### Selecting from crystals that contain nickel by net spin moment per atom

This search covers 10 crystals that contain nickel. It seeks a net spin moment per atom of 0.49 μB (tolerance 0.04 μB) and calculates it with PBE in VASP 6.6.1 for one candidate at a time. Candidates and their mean nearest-neighbour distance, known from earlier calculations:

| candidate | structure | mean nearest-neighbour distance (Å) |
|---|---|---|
| GaFeNiPt | F-43m | 2.60 |
| MnCoNi3Pd3 | P-4m2 | 2.57 |
| Fe2CoNiB4 | Pm | 1.96 |
| Fe3Co2Ni | P2/m | 2.44 |
| ZnNiC2O6 | R-3 | 1.46 |
| Sr2NiIrO6 | I4/m | 2.09 |
| CoNi2WO6 | R3 | 1.96 |
| Ni9PdPt2 | P4/mmm | 2.58 |
| MnFeNi2P2 | Pmn2_1 | 2.22 |
| NiF2 | P4_2/mnm | 2.02 |

Earlier results show a pattern for crystals that contain nickel. Those with a larger mean nearest-neighbour distance mostly also have a larger net spin moment per atom, which guides the next pick. The search starts with NiF2, which gives 0.00 μB. Too low. Next comes MnFeNi2P2, with a larger mean nearest-neighbour distance of 2.22 Å, giving 0.53 μB. This is the crystal that was sought, and the search ends.